For GaBAsP (R3m), the strain along [1-100] under uniaxial stress that gives a volume per atom of 16.356 Å³, within 0.010 Å³, is sought here with LDA in CP2K. The accessible settings are limited to -0.75, 0, +0.75 and +1.5 %, and no intermediate values can be run.

A first run at 0 % yields 16.437 Å³.
At this stage the value is too high. Given that stretching a crystal usually gives it more volume, -0.75 % is the setting to try next, and it gives 16.358 Å³.
That result lies within the tolerance, so the search stops here after two runs.